# Locating the share of Ni replaced by Pd at which Ni (fcc) reached the desired density

In this section, the share of Ni replaced by Pd was sought at which the density of Ni (fcc) reached 10.594 g/cm³ to within 0.100 g/cm³. The runs were made with PBEsol in VASP 6.6.1. No settings other than 0, 25, 50, 75 and 100 % could be used for the runs.

The first run, at 50 %, gave 10.878 g/cm³.

The value was too high. Since one run alone did not indicate the direction, a second one followed at 100 %, giving 12.168 g/cm³.

Going the other way, to 0 %, gave 9.397 g/cm³, since the last step had led away from the target.

The runs at 0 % and 50 % enclosed the target. The next setting, 25 %, was taken from between them and gave 10.176 g/cm³.

The search ended without success. Between the neighbouring settings 25 % and 50 % the result crossed the target of 10.594 g/cm³, but both values lay outside the tolerance. The nearer of the two was 50 %, at 10.878 g/cm³, and a straight line between them gave about 40 % for the target.

The runs described above are listed in the table below in the order in which they were carried out.

| share replaced (%) | density (g/cm³) |
|---|---|
| 50 | 10.878 |
| 100 | 12.168 |
| 0 | 9.397 |
| 25 | 10.176 |